### Target Debye temperature: a search among crystals of space group P3m1

Search over 11 crystals of space group P3m1. Target Debye temperature: 408.2 K within 30.0 K. Each candidate is a separate MACE-MPA-0 calculation in MACE.

Known mean nearest-neighbour distances from earlier calculations, listed by candidate:

```
candidate     mean nearest-neighbour distance (Å)
BeHg2Te3                                     2.67
Ga4In4Sb3As5                                 2.62
AlIn3Sb3N                                    2.55
TiVCN                                        2.08
Mn2BeSeS2                                    2.27
LiCrAsI                                      2.70
Ni7Si2Ge2                                    2.34
Si5SnC6                                      1.91
YAlAsN                                       2.14
Si4GeSn                                      2.43
MnCoTeSe                                     2.58
```

For crystals of space group P3m1, earlier results link mean nearest-neighbour distance and Debye temperature. A larger mean nearest-neighbour distance mostly means a lower Debye temperature. The next candidate is chosen on that basis. First: YAlAsN. Result: 247.7 K. The result is below the target. Si5SnC6 has a smaller mean nearest-neighbour distance (1.91 Å) and is tried next. It gives 842.0 K. Drawing a straight line through the last two results gives a mean nearest-neighbour distance of about 2.08 Å. TiVCN, at 2.08 Å, is the nearest candidate left. Its result is 805.5 K. End of search. The mean nearest-neighbour distance of the wanted crystal should be between 2.08 Å and 2.14 Å. That estimate rests on the results and on the search rule. No untried candidate falls in this range. The closest result came from YAlAsN: 247.7 K. Total: three runs.